We searched among 8 films with (001) faces for one with an electron affinity of 2.015 eV, within 0.070 eV, calculating the electron affinity with RPBE in GPAW 26.7.0 for one candidate at a time. The geometries underlying these results were relaxed with PBE in a preceding step.

The candidates and their band gap, taken from earlier calculations, are summarised in the following table.

```
candidate	crystal structure	film	band gap (eV)
CdSb4(001)	P2_1/c	4.5 Å	0.538
HfO2(001)	–	8 Å, Hf at the surface	3.146
PbF2(001)	Pnma	7.8 Å	4.436
Li2CO3(001)	C2/c	11.5 Å	4.892
SiGeN2O(001)	P2_1	9.7 Å	2.587
HfTiO4(001)	P2/c	10.2 Å	2.271
MgTi2O5(001)	Cmcm	10.1 Å	2.067
ZrSiO4(001)	I4_1/a	8.0 Å	3.826
```

For films with (001) faces, a larger band gap has mostly been found alongside a smaller electron affinity in earlier results, which informed the order in which candidates were examined.

The initial calculation, for CdSb4(001), gives 3.424 eV. This is above the target, so we turned to a crystal with a larger band gap, namely SiGeN2O(001) (2.587 eV), which gives 3.737 eV. Contrary to the rule of thumb, the result for SiGeN2O(001) moved away from the target, indicating that the band gap is not the sole factor, and the search continued with the remaining candidates. As the value lies above the target, the search continued with PbF2(001), which has a larger band gap of 4.436 eV and gives 2.020 eV. This crystal is therefore the one sought, and the search ended after three runs.